### Screening of crystals that contain germanium for a target minimum direct gap

This record covers a search among 11 crystals that contain germanium for a minimum direct gap of 2.2 eV within 0.2 eV. The minimum direct gap of each candidate was calculated individually, using r2SCAN0 in VASP. The crystal structures had been relaxed with r2SCAN beforehand.

The table below gives the known mean atomic mass for every candidate.

\begin{tabular}{lrr}
\hline
candidate & structure & mean atomic mass (u) \\
\hline
Cd2Ag4GeSnS8 & Pm & 69 \\
GeTe & R3m & 100 \\
ScGe4Bi3Te10 & Pm & 124 \\
GeO2 & Pccn & 35 \\
Si4Ge5Sn & Imm2 & 59 \\
BaScGeF & P4/nmm & 68 \\
Na2GeO3 & Cmc2\_1 & 28 \\
Si11Ge5 & Pm & 42 \\
Si3Ge & P2/m & 39 \\
SiGeO4 & I4\_1md & 27 \\
Si5Ge3 & Pmm2 & 45 \\
\hline
\end{tabular}

For crystals that contain germanium, earlier results indicated that the minimum direct gap was mostly smaller where the mean atomic mass was higher. The search made use of this.

The search started with Si11Ge5, which gave 1.7 eV. Since the value fell short of the target, GeO2 was chosen for its lower mean atomic mass of 35 u. The result was 6.5 eV. A straight line through the last two results put the target at a mean atomic mass of about 41 u. Of the remaining candidates, Si3Ge came nearest (39 u) and gave 2.1 eV. The result met the target of 2.2 eV within the tolerance, so this was the crystal being sought.